Finding the biaxial strain in the (0001) plane at which Mo2TeSe2S (P3m1) reaches a given maximum zone-centre phonon frequency without LO shift

Consider Mo2TeSe2S (P3m1). Calculations with PBE+D3(BJ) in VASP are used to find the biaxial strain in the (0001) plane at which its maximum zone-centre phonon frequency without LO shift equals 427.5 cm⁻¹, to within 0.7 cm⁻¹. In this exercise the calculations can be carried out only at the settings -1.6, -0.8, 0, +0.8 and +1.6 %, so the answer must be chosen from among these values.

Our first run is made at +0.8 %, and it gives 420.5 cm⁻¹. The result falls short of the target. To learn which way to go, we add a run at −0.8 %, which yields 427.8 cm⁻¹. Since this is close enough to the target of 427.5 cm⁻¹, no further runs are needed.